A target bulk modulus among crystals of four elements

This section looks for a crystal among 10 crystals of four elements whose bulk modulus is 179.7 GPa, give or take 6.0 GPa. Candidates are calculated one by one with MACE-MPA-0+D3(BJ) in MACE 0.3.16.

The table below summarizes what earlier calculations give for the formation energy of each candidate.

```json
[
  {"candidate": "Zr2TiSiO8 (I-4m2)", "formation energy (eV/atom)": -3.3178},
  {"candidate": "Ca2ScBiO6 (R-3)", "formation energy (eV/atom)": -2.6792},
  {"candidate": "SrMgFeH6 (F-43m)", "formation energy (eV/atom)": -0.4694},
  {"candidate": "Bi2Sb2Te5Se (R3m)", "formation energy (eV/atom)": -0.2337},
  {"candidate": "In4TeSe2S (Pm)", "formation energy (eV/atom)": -0.4520},
  {"candidate": "Y2Sc3AlN6 (Cm)", "formation energy (eV/atom)": -1.7866},
  {"candidate": "CsRbAs2O4 (Pmc2_1)", "formation energy (eV/atom)": -1.6846},
  {"candidate": "Cs2Pb2Br5Cl (I4/mmm)", "formation energy (eV/atom)": -1.5830},
  {"candidate": "BaZrAl2O6 (P4/mmm)", "formation energy (eV/atom)": -3.0721},
  {"candidate": "RbLiNb2O6 (R3)", "formation energy (eV/atom)": -2.5812}
]
```

The choice is guided by earlier results for crystals of four elements: those whose formation energy is higher mostly have a bulk modulus that is lower.

The first candidate is In4TeSe2S, with a bulk modulus of 23.2 GPa.

That is too low, so we turn to a crystal with a lower formation energy: Ca2ScBiO6, whose formation energy is -2.6792 eV/atom. It gives 134.5 GPa.

The value falls short, so we move to Zr2TiSiO8, with a lower formation energy of -3.3178 eV/atom, and obtain 203.2 GPa.

A linear estimate through the two most recent results gives a formation energy of about -3.0994 eV/atom. Of the candidates still available, BaZrAl2O6 lies nearest at -3.0721 eV/atom, and its result is 183.0 GPa.

This is the crystal we were looking for, so the search stops here.